At which pressure does the lattice parameter c of TiSiC2 (P3m1) reach 10.63 Å within 0.01 Å? Determined by calculations with PBE in Quantum ESPRESSO. Of all settings, only 0, 3, 6, 9 and 12 GPa can be used for runs.

The first run, at 12 GPa, gives 10.45 Å. The result is too low, and pressure usually shortens the lattice parameters. The search therefore continues with 6 GPa, giving 10.55 Å. A straight line through the last two runs reaches the target at about 1.2 GPa. The nearest available setting, 0 GPa, gives 10.65 Å. The target lies between the results at 0 GPa and 6 GPa, so next 3 GPa: 10.60 Å. No setting meets the target of 10.63 Å. The neighbouring settings 0 GPa and 3 GPa bracket it, but neither is within tolerance. Closest is 0 GPa with 10.65 Å. A linear interpolation reaches the target at about 1.2 GPa.